### Using the biaxial strain in the (001) plane to bring the density of Li2Pd7Pt7 (C2) to a chosen value

We used UPET 0.3.1 with PET-OMat-S to work out which biaxial strain in the (001) plane gave Li2Pd7Pt7 (C2) a density of 14.611 g/cm³, allowing 0.010 g/cm³ either way. Only the settings 0, +0.5, +1 and +1.5 % are admissible for the calculations.

At 0 %, the starting point, the calculation gave 14.698 g/cm³. Since stretching a crystal usually lowers its density, and our value was too high, we went to +0.5 % next. It came out at 14.614 g/cm³. That landed within the tolerance, which ended the search.